We search for the share of Ag replaced by Na at which the linear thermal expansion coefficient at 300 K of AgCl (rock salt) equals 31.08 ×10⁻⁶/K within 0.50 ×10⁻⁶/K, using PBEsol in VASP 6.6.1. Runs can only be done at 0, 25, 50 and 100 %. Nothing in between is available.

A first run at 100 % gives a value of 36.95 ×10⁻⁶/K.

With the first run at an extreme setting giving too high a value, there was only one way to go, and 25 % was run next, giving 30.96 ×10⁻⁶/K. This meets the target: at 25 %, the value is 30.96 ×10⁻⁶/K.